Which of 11 crystals of space group I4/mmm that contain oxygen has an elastic constant C12 of 83.36 GPa, within 2.00 GPa? The elastic constant C12 is calculated with r2SCAN in the unnamed code, one candidate at a time.

The following values of mean nearest-neighbour distance come from earlier calculations on the candidates.

```
candidate      mean nearest-neighbour distance (Å)
Ba2Fe2Se2Cl2O                                2.686
VO2                                          1.764
BaO2                                         1.883
Ba8As4H2O                                    2.841
Ba2Fe2H2Se2O                                 2.467
SrO2                                         1.857
Ba8Sb4H2O                                    2.948
Ba3Zr2O7                                     2.263
Ba2Fe2Se2OF2                                 2.466
LiAgO                                        1.976
Ba3Sn2O7                                     2.236
```

The candidates are crystals of space group I4/mmm that contain oxygen. Earlier results for crystals of space group I4/mmm that contain oxygen indicate that a larger mean nearest-neighbour distance mostly comes with a lower elastic constant C12, and this guides which candidate is tried.

The first candidate is BaO2, with an elastic constant C12 of 69.53 GPa. The result falls short of the target. Next is VO2, whose mean nearest-neighbour distance is smaller at 1.764 Å, and it gives 83.55 GPa. This matches the target of 83.36 GPa within the tolerance, so the crystal is the one looked for.